Which biaxial strain in the (001) plane gives NaLiTi2O4 (C2/m) a density of 3.875 g/cm³? A result within 0.007 g/cm³ counts as a hit. Runs are made with MACE-MPA-0 in MACE. The calculations can be done only at -1, 0, +1 and +2 %.

The first setting tried is 0 %. It yields 3.827 g/cm³. The result so far is too low. We know that stretching a crystal usually lowers its density. So the next run uses −1 %. It gives 3.878 g/cm³. This result matches 3.875 g/cm³ within the tolerance. So the search is complete. Interpolation gives a finer answer. Exactly 3.875 g/cm³ would need about −0.94 %.